### A target band gap among crystals that contain aluminium

The target is a band gap of 2.17 eV with a tolerance of 0.08 eV, among 10 crystals that contain aluminium. Calculations use r2SCAN in VASP 6.6.1, one candidate at a time. The crystal structures had been relaxed with PBEsol before these calculations. The following table gives the mean atomic mass, already known, for each candidate.

```json
[
  {"candidate": "Y4Sc3AlN8 (P2/m)", "mean atomic mass (u)": 39},
  {"candidate": "AlAuSe2 (P3m1)", "mean atomic mass (u)": 95},
  {"candidate": "CaZrAl2O6 (P4/mmm)", "mean atomic mass (u)": 28},
  {"candidate": "Nb3AlPtMo3 (Pmm2)", "mean atomic mass (u)": 99},
  {"candidate": "Al4CdCuO8 (F-43m)", "mean atomic mass (u)": 29},
  {"candidate": "LuMn2AlAs (I4mm)", "mean atomic mass (u)": 77},
  {"candidate": "Sc2Al2GaN5 (R-3m)", "mean atomic mass (u)": 28},
  {"candidate": "Al2GaInS6 (Cm)", "mean atomic mass (u)": 43},
  {"candidate": "AlGa4InN6 (P3m1)", "mean atomic mass (u)": 42},
  {"candidate": "Al2GaPN2 (Cm)", "mean atomic mass (u)": 30}
]
```

Among crystals that contain aluminium, a higher mean atomic mass has mostly gone with a smaller band gap in earlier results, and the search uses this. We begin with AlAuSe2. Its band gap comes out as 0.00 eV. Since the value falls short of the target, we pick CaZrAl2O6, with a lower mean atomic mass of 28 u. Its result is 2.18 eV. With this result, the crystal fits the target of 2.17 eV, and no further candidates are needed. The search took two runs.